Using PBEsol in VASP, I search for the pressure at which the Poisson's ratio of Cs2O (R-3m) equals 0.3523, within 0.0030. The settings at which I am able to carry out runs are 0, 1.5, 3 and 4.5 GPa.

A run at 0 GPa comes first, and it yields 0.2802. My first run used a setting at the end of the range, and its value came out too low. Only settings on one side remain, so I try 1.5 GPa next, which gives 0.3321. Going in the same direction, I try 3 GPa next, since the last step did not go far enough. It gives 0.3511. The result is close enough to the target, so I end the search after three runs.